This study searches for the strain along [0001] under uniaxial stress that brings the uniaxial stress of HfSiC2 (R3m) to 7.0 GPa, to within 0.7 GPa, using r2SCAN calculations in GPAW. Only the settings -2, -1, +1 and +2 % were available for the runs.

The search begins at +1 %, with a result of 3.3 GPa.
At this point the result is too low. It is known that more stretching needs more tensile stress. This points the search toward +2 %, where the value is 6.6 GPa.
The result lies within the tolerance, and the search is complete after two runs.